Which of the crystals that contain phosphorus has the wanted band gap

Goal: which of 12 crystals that contain phosphorus has a band gap of 0.468 eV, within 0.060 eV? Band gap calculated one candidate at a time, with PBE in GPAW. Note on geometry. Relaxed earlier with r2SCAN, a different method. Mean atomic mass for all candidates, known beforehand:

```json
[
  {"candidate": "In3P2N (P3m1)", "mean atomic mass (u)": 70.1},
  {"candidate": "AlInAsP (P3m1)", "mean atomic mass (u)": 61.9},
  {"candidate": "TaNbP2 (P-6)", "mean atomic mass (u)": 84.0},
  {"candidate": "InB2PN2 (P3m1)", "mean atomic mass (u)": 32.6},
  {"candidate": "AlGaSbP (P222_1)", "mean atomic mass (u)": 62.4},
  {"candidate": "Al2GaAsP2 (Cm)", "mean atomic mass (u)": 43.4},
  {"candidate": "AlGaSbP (I-4m2)", "mean atomic mass (u)": 62.4},
  {"candidate": "Al2PO5 (P-1)", "mean atomic mass (u)": 20.6},
  {"candidate": "AlIn2PN2 (I-4m2)", "mean atomic mass (u)": 52.6},
  {"candidate": "Cu2SiP2 (Pmmm)", "mean atomic mass (u)": 43.4},
  {"candidate": "TaNb5P6 (Cm)", "mean atomic mass (u)": 69.3},
  {"candidate": "AlGaAsP (Cm)", "mean atomic mass (u)": 50.7}
]
```

For crystals that contain phosphorus, a higher mean atomic mass mostly goes with a smaller band gap. That is from earlier results. We use it to pick the next candidate.

First calculation, In3P2N: 0.000 eV. Too low a result points to a lower mean atomic mass, and AlGaSbP (P222_1), at 62.4 u, is calculated next, yielding 0.443 eV. This is the one. We stop here.